### Screening crystals with the hcp structure by minimum optical phonon frequency

Our aim was to identify, among 9 crystals with the hcp structure, a crystal with a minimum optical phonon frequency of 33.1 cm⁻¹ to within 4.0 cm⁻¹. Each candidate's minimum optical phonon frequency was calculated in turn with optB88-vdW in VASP 6.6.1. The table below lists the mean nearest-neighbour distance of the candidates, taken from calculations carried out earlier.

| candidate | mean nearest-neighbour distance (Å) |
|---|---|
| Ag | 2.90 |
| Ru | 2.66 |
| Sc | 3.18 |
| Ti | 2.86 |
| Sn | 3.36 |
| Al | 2.83 |
| Li | 3.04 |
| In | 3.36 |
| Ir | 2.74 |

Earlier results for crystals with the hcp structure show that those with a larger mean nearest-neighbour distance mostly have a lower minimum optical phonon frequency, and this was used to guide the choice of candidates.

We began with Sc and obtained a minimum optical phonon frequency of 131.2 cm⁻¹. Since the value lay above the target, the next candidate was Sn, which has a larger mean nearest-neighbour distance of 3.36 Å, and its calculation returned 29.9 cm⁻¹. This is the crystal that was sought, so the search ended here after two runs.